**Finding a target maximum zone-centre phonon frequency without LO shift in crystals that contain sulfur**

We search 9 crystals that contain sulfur for one with a maximum zone-centre phonon frequency without LO shift of 317.37 cm⁻¹, within 20.00 cm⁻¹. Each candidate is calculated separately with SevenNet-0 in SevenNet. Earlier calculations provide the following values of volume per atom for the candidates.

| candidate | volume per atom (Å³) |
|---|---|
| SrSO3 (P2_1/m) | 14.562 |
| Sn4TeSeS2 (Pmmm) | 27.655 |
| Sn2Te2SeS (C2/m) | 30.253 |
| MnCuS2 (R-3m) | 15.178 |
| SnSO3 (P2_1/m) | 16.405 |
| Cd5S4O (I-4m2) | 24.190 |
| Cd7HgTe2S6 (P3m1) | 28.655 |
| ZnHg2Te2S (Imm2) | 30.854 |
| MoSnS4 (Imma) | 22.641 |

We use a trend from earlier results for crystals that contain sulfur: where the volume per atom is larger, the maximum zone-centre phonon frequency without LO shift is mostly lower.

First candidate: SnSO3, with 828.82 cm⁻¹. Too high. Next is Sn4TeSeS2, whose volume per atom is larger, at 27.655 Å³. The result is 198.96 cm⁻¹. The linear estimate is a volume per atom of about 25.540 Å³. The closest remaining candidate is Cd5S4O, at 24.190 Å³, which gives 319.59 cm⁻¹. That is the crystal we were after. The search ends.